At what number of layers does GaSe (P-6m2) have an electron affinity of 4.055 eV, within 0.008 eV? PBE+D3(BJ) runs in Quantum ESPRESSO are used to find out. Runs are possible only at 1, 2, 3 and 4 layers.

A first calculation at 2 layers returns 3.939 eV.

Too low so far. With a single point the direction is unknown, so 1 layer is tried next, giving 3.792 eV.

The last step went the wrong way. Next comes 3 layers, on the other side. It gives 4.036 eV.

That step moved toward the target, not far enough. A run at 4 layers yields 4.055 eV.

Close enough to 4.055 eV. The search stops after four runs.

Below, each run from the text above appears in sequence.

```
layers  electron affinity (eV)
2                        3.939
1                        3.792
3                        4.036
4                        4.055
```